Using PET-OMat-S+D3(BJ) in UPET, we calculate the shear modulus of 10 crystals that contain selenium one by one until a value of 19.1 GPa, within 0.4 GPa, turns up.

We start from the volume per atom of each candidate, known from earlier calculations:

| candidate | volume per atom (Å³) |
|---|---|
| GeSnSeS3 (P3m1) | 21.968 |
| Ga7InTe3Se5 (P3m1) | 27.030 |
| WMoTe2Se2 (Pmn2_1) | 22.974 |
| BiSb3Te4Se2 (Cm) | 30.442 |
| Zn4TeSe3 (P-43m) | 24.030 |
| Sb4Te5Se (R-3m) | 30.589 |
| Mg3ZnTeSe3 (P1) | 26.633 |
| NbSeSBr2 (P-1) | 24.601 |
| HfSn3Se5S3 (Pm) | 24.353 |
| InSb3Te3Se3 (R3m) | 28.596 |

We choose candidates with one rule in mind: in earlier results for crystals that contain selenium, those with a larger volume per atom mostly had a lower shear modulus.

The first candidate is GeSnSeS3, with a shear modulus of 21.5 GPa. That result is too high, so a crystal with a larger volume per atom comes next: WMoTe2Se2, whose volume per atom is 22.974 Å³. It gives 30.0 GPa. This step, to WMoTe2Se2, went against the expected trend and away from the target. So the volume per atom is only part of the picture, and the search continues. To bring the value down, a crystal with a larger volume per atom is chosen: Sb4Te5Se, at 30.589 Å³. It gives 19.4 GPa. This is the crystal we were looking for, so the search ends here.